Adjustment of the volume per atom of Sc3InN4 (C2/m) by variation of pressure

This section determines the pressure required for Sc3InN4 (C2/m) to reach a volume per atom of 11.603 Å³ within 0.020 Å³. All runs were performed in SIESTA at the PBE level. Of all conceivable settings, runs are possible only at 0, 1.5, 3, 4.5 and 6 GPa.

An initial calculation at 0 GPa resulted in 11.970 Å³.

Because pressure lowers the volume per atom, a result that is too high indicates on which side the next setting lies. 1.5 GPa was therefore run, giving 11.873 Å³.

Joining the last two results by a straight line puts the target at roughly 5.7 GPa. At 6 GPa, the nearest available setting, the result was 11.607 Å³.

This lies within the tolerance, and the search was completed.